At which strain along [111] under uniaxial stress does the mean nearest-neighbour distance of Ga4Sb3P (P-43m) reach 2.465 Å, within 0.002 Å? I answer this with PBEsol calculations in the unnamed code. I can only run the calculations at -4.5, -3, -1.5 and 0 %, so the answer must be picked from these settings.

Starting at 0 %, I obtain 2.502 Å. With the value too high, I look at what we know: stretching a crystal usually moves its atoms apart. This points me to -3 %, and that run gives 2.476 Å. According to a linear estimate from the last two runs, about -4.3 % should hit the target. The nearest available choice is -4.5 %. It yields 2.465 Å. The result lies within the tolerance, so I am done after three runs.